Screening crystals that contain zinc for a set value of mean nearest-neighbour distance

Which of 9 crystals that contain zinc has a mean nearest-neighbour distance of 2.4999 Å, within 0.0200 Å? The mean nearest-neighbour distance is calculated with LDA in SIESTA 5.4.2, one candidate at a time.

Listed below is the mean atomic mass, already available, for each candidate.

| candidate | mean atomic mass (u) |
|---|---|
| ZnCd2Hg2S5 (Imm2) | 85.17 |
| VMnZn6 (P4/mmm) | 62.27 |
| ZnHg3Se2S2 (Cm) | 111.15 |
| ZnPbS2 (P-6m2) | 84.17 |
| ZnCd2Te3 (C2) | 112.17 |
| CdZnS2 (P3m1) | 60.48 |
| ZnCu2GeSe2S2 (Fmm2) | 60.90 |
| ZnSn3O4 (P4mm) | 60.69 |
| Mg3ZnO4 (P-6m2) | 25.29 |

For crystals that contain zinc, earlier results indicate that the mean nearest-neighbour distance is mostly larger where the mean atomic mass is higher. This serves as a guide.

ZnSn3O4 is calculated first and gives a mean nearest-neighbour distance of 2.0727 Å.

Since the value is too low, the search moves to a higher mean atomic mass. ZnHg3Se2S2, with 111.15 u, gives 2.4588 Å.

To raise the value, a candidate with a higher mean atomic mass is taken: ZnCd2Te3, at 112.17 u. The result is 2.6886 Å.

The search ends without a match. From the results so far and the rule guiding the search, the wanted crystal should have a mean atomic mass between 111.15 u and 112.17 u. None of the untried candidates falls in that interval. The closest result was that of ZnHg3Se2S2, at 2.4588 Å.